Dependence of the lattice parameter a of La2ScFeSe6 (Fm-3m) on the pressure

To find the pressure for which the lattice parameter a of La2ScFeSe6 (Fm-3m) is 9.6961 Å (within 0.0060 Å), I ran a series of PBEsol calculations in VASP. Only 0, 1, 2 and 3 GPa can be used as settings.

A first run at 3 GPa results in 9.5857 Å. At this point the result was too low. It is known that pressure usually shortens the lattice parameters, so the next run used 1 GPa and gave 9.6585 Å. Drawing a straight line through the two most recent results puts the target at roughly 0.0 GPa. The nearest setting I can use is 0 GPa. It gives 9.6968 Å. This is within the tolerance of the target, so I stopped the search here.

I summarize every run from this section in the following table, in the order in which it was made.

| pressure (GPa) | a (Å) |
|---|---|
| 3 | 9.5857 |
| 1 | 9.6585 |
| 0 | 9.6968 |